Finding a crystal with a given mean nearest-neighbour distance among crystals that contain silver

The question is which of 13 crystals that contain silver has a mean nearest-neighbour distance of 2.42 Å, within 0.02 Å. The mean nearest-neighbour distance is calculated for one candidate at a time, with PBE in VASP 6.6.1.

For every candidate, the mean atomic mass is known beforehand. The following table gives it.

| candidate | structure | mean atomic mass (u) |
|---|---|---|
| InAg2AsO4 | I-42m | 59 |
| Ag2AuIr | Pmm2 | 151 |
| CoAg3 | Cu3Au type | 96 |
| In2CuAgS4 | I-4 | 66 |
| Al5Cu3Ag2 | C2/m | 54 |
| CuAgAu2Sn2 | Immm | 134 |
| Ag5AuSn2 | Pmm2 | 122 |
| Al3CoAg2 | P3m1 | 59 |
| BaAg5 | P6/mmm | 113 |
| SrAg4Au | P-6m2 | 119 |
| CoCu2Ag | C2/m | 73 |
| AlAg | P3m1 | 67 |
| CaAgOF | P4/nmm | 46 |

For crystals that contain silver, earlier results link mean atomic mass and mean nearest-neighbour distance. When the mean atomic mass is higher, the mean nearest-neighbour distance is mostly larger as well. This guides the search. First, CoAg3 is calculated. Its mean nearest-neighbour distance is 2.86 Å. The result is too high. The search moves to a lower mean atomic mass. The next candidate is CaAgOF, at 46 u. It yields 2.42 Å. This crystal meets the target within the tolerance. No further candidates are needed.